Calculations with PBEsol in Quantum ESPRESSO 7.5 are made, one candidate after another, to find which of 8 crystals of space group I-4m2 reaches an effective hole mass of 0.42 mₑ within 0.10 mₑ. Structural relaxation preceded these calculations and was carried out with PBE.

The table below gives, for each candidate, the band gap obtained in earlier calculations.

| candidate | band gap (eV) |
|---|---|
| HfTiSi2O8 | 2.509 |
| HfSi2SnO8 | 2.554 |
| Zn4PbS5 | 1.220 |
| Hf2SiSnO8 | 3.301 |
| ZrHfGe2O8 | 3.888 |
| ZrHfSi2O8 | 4.652 |
| YTaO4 | 2.513 |
| Zn4CdS5 | 1.541 |

Earlier results for crystals of space group I-4m2 show that those with a larger band gap mostly have a larger effective hole mass. This guides the choice of candidates.

1. For YTaO4, the first candidate, the calculation yields 2.92 mₑ.
2. The value lies above the target. The search therefore turns to Zn4PbS5, whose band gap of 1.220 eV is smaller, and obtains 0.38 mₑ.

Its value lies within the tolerance, and this crystal is accordingly the one that was sought. The search required two runs.